# Reaching a target mean nearest-neighbour distance in Si2N2O (Cmc2_1) by adjusting the pressure

This section asks what pressure brings the mean nearest-neighbour distance of Si2N2O (Cmc2_1) to 1.668 Å. A tolerance of 0.001 Å applies, and the calculations use PBEsol in Quantum ESPRESSO. No settings other than 0, 1.5, 3 and 6 GPa can be run.

A first run at 0 GPa gives 1.670 Å.

Because pressure usually brings the atoms closer together, the search can respond to a value that is too high in a definite way. It continues with 3 GPa. That run gives 1.665 Å.

The last two runs define a straight line that meets the target at roughly 1.2 GPa. The setting 1.5 GPa lies closest to this. It gives 1.668 Å.

This result is within the tolerance. No further run is needed.